# Which biaxial strain in the (110) plane gives Ba2TiSnO6 (P4/mmm) the density we want?

At which biaxial strain in the (110) plane does the density of Ba2TiSnO6 (P4/mmm) reach 6.532 g/cm³, within 0.020 g/cm³? We answer this with rigid-ion Morse calculations in LAMMPS. In this exercise, calculations are limited to -3, -1.5, 0, +1.5 and +3 %.

Our first run is at 0 %. The result is 6.650 g/cm³.

We move to +1.5 %, since the value so far is too high and stretching a crystal usually lowers its density. This run gives 6.543 g/cm³.

This lies within the tolerance of the target, so no further runs are needed.